A target ionisation energy among films with (11-20) faces

Among 16 films with (11-20) faces, which has an ionisation energy of 5.31 eV? We accept a deviation of 0.08 eV. The ionisation energy comes from HSE06 calculations in VASP 6.6.1, one candidate at a time. r2SCAN was used for the relaxation that preceded these calculations.

Earlier calculations give the band gap of each candidate:

| candidate | crystal structure | film | band gap (eV) |
|---|---|---|---|
| In4CdP4Se(11-20) | R3m | 4.2 Å | 2.507 |
| GaAlAs2(11-20) | R3m | 10.0 Å | 1.405 |
| Al2PN(11-20) | R3m | 5.2 Å | 1.703 |
| SnPb4Te5(11-20) | R-3m | 9.1 Å | 1.249 |
| SrCuSb(11-20) | P6_3/mmc | 4.5 Å | 1.732 |
| Li5NCl2(11-20) | R-3m | 9.0 Å | 2.523 |
| InBiTe2(11-20) | R-3m | 4.5 Å | 1.008 |
| GaInP2(11-20) | P3m1 | 4.0 Å | 2.640 |
| LiTaO3(11-20) | R3c | 5.2 Å | 5.431 |
| ScTlS2(11-20) | P6_3/mmc | 9.3 Å | 2.142 |
| CdHgTeS(11-20) | P3m1 | 8.7 Å | 1.883 |
| SrAlSnH(11-20) | P3m1 | 4.5 Å | 0.754 |
| GaHgSbTe(11-20) | R3m | 6.6 Å | 0.906 |
| GaInAs2(11-20) | P3m1 | 6.2 Å | 1.504 |
| GaIn2Sb2As(11-20) | P3m1 | 6.6 Å | 0.807 |
| B5SbAs4(11-20) | R3m | 3.4 Å | 1.944 |

A guide for films with (11-20) faces: when the band gap is larger, the ionisation energy is mostly higher. Earlier results show this. Starting with LiTaO3(11-20), we obtain 7.37 eV. The result exceeds the target, so a smaller band gap is needed. GaInP2(11-20) has 2.640 eV and gives 6.10 eV. With a straight line through the last two results, we expect the target near a band gap of 0.904 eV. We take GaHgSbTe(11-20) (0.906 eV) and get 5.26 eV. That matches the target of 5.31 eV. The search ends here.